In this example we wanted to know at which biaxial strain in the (100) plane the volume per atom of YSc2N3 (C2/m) reached 12.79 Å³, within 0.01 Å³. We answered this with PET-OMat-S calculations in UPET. We could only run calculations at -0.5, 0, +0.5 and +1 %, so we limited the search to these settings.

We began with a run at 0 %, which gave 12.60 Å³. We were too low at this stage. Since stretching a crystal usually gives it more volume, we moved to +0.5 %, on the side that should correct this. That run gave 12.70 Å³.

The last two runs defined a straight line, which met the target at about +0.95 %. We chose +1 % as the nearest setting, and it gave 12.79 Å³. This was within the tolerance, so the search stopped here.